I want to find, among 13 crystals of 5 elements, one with a volume per atom of 20.890 Å³ within 0.800 Å³. Each candidate is calculated separately with LDA in GPAW. The mean atomic mass of each candidate is already known and listed below.

| candidate | structure | mean atomic mass (u) |
|---|---|---|
| AgAuHgSiTe4 | I-4 | 130 |
| Bi4Sb4Te10SeS | P1 | 135 |
| LaTiAlGeO6 | F-43m | 38 |
| Ba2CaZr4PbO12 | I4/mmm | 54 |
| AgAuHgSiSe4 | I-4 | 106 |
| HfSiGeSnO8 | P-1 | 44 |
| Al2In10Sb10AsP | P1 | 105 |
| Y6GaPbBC | P4mm | 83 |
| BaSrTiSnO6 | F-43m | 49 |
| TaAlSiGeO8 | I-4m2 | 36 |
| LaScAlBiO6 | R3 | 52 |
| Ga2In2SbAs2P | Pmm2 | 84 |
| Sc4ZrHfSi2O14 | Cm | 33 |

Among crystals of 5 elements, a higher mean atomic mass has mostly gone with a larger volume per atom in earlier results, and this guides my choice.

First I calculate Ga2In2SbAs2P: 25.364 Å³. The value is too high, so the next candidate is Ba2CaZr4PbO12, with a lower mean atomic mass of 54 u. It yields 13.849 Å³. I draw a straight line through the last two results. It meets the target at a mean atomic mass near 72 u, so I take Y6GaPbBC, with 83 u, and get 22.608 Å³. After three runs, the results and the rule that guided the search place the wanted crystal at a mean atomic mass between 54 u and 83 u. None of the candidates I have not yet tried has a mean atomic mass in that range, so the search ends without a match. The closest result I obtained was that of Y6GaPbBC, at 22.608 Å³.